Searching crystals that contain lithium for a wanted Fermi velocity

Among 9 crystals that contain lithium, we looked for one with a Fermi velocity of 7.15 ×10⁵ m/s, within 0.10 ×10⁵ m/s. The Fermi velocity was calculated with PBE+SOC in Elk, candidate by candidate. The crystal structures had been relaxed with PBEsol before these calculations. The mean atomic mass did not need calculating. It was known for all candidates, as follows.

| candidate | structure | mean atomic mass (u) |
|---|---|---|
| LiRuPb2 | Heusler | 130.6 |
| Li3Zn | Fm-3m | 21.5 |
| Li3Ag | Fm-3m | 32.2 |
| Li3Au | Fm-3m | 54.4 |
| Li3Cd | Fm-3m | 33.3 |
| LiCu2 | P6/mmm | 44.7 |
| LiY2Ru | Heusler | 71.5 |
| LiGa2Ru | Heusler | 61.9 |
| LiIn2Ru | Heusler | 84.4 |

Among crystals that contain lithium, a higher mean atomic mass had mostly gone with a lower Fermi velocity in earlier results. We used this to choose.

A first calculation on LiRuPb2 gave a Fermi velocity of 4.62 ×10⁵ m/s. The result was below the target. We chose LiIn2Ru, whose mean atomic mass was lower at 84.4 u. It gave 6.41 ×10⁵ m/s. A linear estimate placed the target at a mean atomic mass of about 65.3 u. Among the remaining crystals, LiGa2Ru was closest at 61.9 u. It came out at 7.06 ×10⁵ m/s. That was within the tolerance, so this crystal was the one sought. No more crystals were tried.